**The volume per atom of BaTe (rock salt) as a function of biaxial strain in the (110) plane**

For BaTe (rock salt), which biaxial strain in the (110) plane brings the volume per atom to 43.647 Å³, give or take 0.100 Å³? We find out by running PBE+D3(BJ) in CP2K. Calculations can be done at -2, -1, 0, +1 and +2 % and at no other settings.

We start at −1 % and get 41.943 Å³. We are too low at the moment. Recall that stretching a crystal usually gives it more volume. Following that, we try 0 % next, which gives 42.486 Å³.

From a linear estimate, the target should lie near +2.1 %. The closest setting available is +2 %, giving 43.590 Å³. This lands close enough to 43.647 Å³, and we stop.